Of 15 crystals of space group Cm that contain arsenic, which reaches a formation energy of −0.227 eV/atom (tolerance 0.010 eV/atom)? Each candidate is calculated in turn with PET-OMAD-S in UPET. Candidates and their volume per atom from prior calculations:

| candidate | volume per atom (Å³) |
|---|---|
| AlGaIn4As6 | 26.3 |
| Nb2As3P | 17.3 |
| AlGa4InAs6 | 23.6 |
| InB5As3N3 | 12.1 |
| Al2GaIn2As5 | 24.9 |
| AlGa2In2As3P2 | 23.7 |
| AlGa2In3As6 | 25.4 |
| Al4Ga2Sb3As3 | 25.7 |
| Ga2AsP | 21.4 |
| GaAl3As4 | 22.9 |
| In4AsP3 | 26.1 |
| Al3Ga2Sb2As3 | 25.2 |
| Mg6SbAs3 | 22.2 |
| Al2AsP | 21.6 |
| In2AsP | 26.8 |

Guide for the search: in crystals of space group Cm that contain arsenic, earlier results pair a larger volume per atom mostly with a higher formation energy. Run 1: Al3Ga2Sb2As3. Result −0.243 eV/atom. Being below the target, this result points to a crystal with a larger volume per atom. Al4Ga2Sb3As3, whose volume per atom is 25.7 Å³, gives −0.233 eV/atom. That matches the target within tolerance. The search ends with this crystal.